## The formation energy of crystals of space group P2_1 that contain oxygen and a search for a chosen value

Among 8 crystals of space group P2_1 that contain oxygen, I searched for the one whose formation energy is −2.8566 eV/atom, with a tolerance of 0.0500 eV/atom. I calculated the formation energy for each candidate in turn using LDA in VASP 6.6.1.

The table below lists the volume per atom of each candidate, taken from earlier calculations.

| candidate | volume per atom (Å³) |
|---|---|
| ZrNbO4 | 10.9 |
| ZrTiO4 | 10.3 |
| Hf2TeSO2 | 16.0 |
| SiGeN2O | 12.7 |
| ZrGeO4 | 10.3 |
| ZrHfO4 | 11.2 |
| Zr2TeSO2 | 16.4 |
| ZrHfTeSO2 | 16.2 |

Earlier results for crystals of space group P2_1 that contain oxygen show that those with a larger volume per atom mostly have a higher formation energy. I used this to guide my choice.

For SiGeN2O, the first candidate, I got a formation energy of −1.4214 eV/atom. The value was too high. I therefore picked ZrGeO4, with a smaller volume per atom of 10.3 Å³, and got −2.8757 eV/atom. I took this crystal as the answer, having made two runs.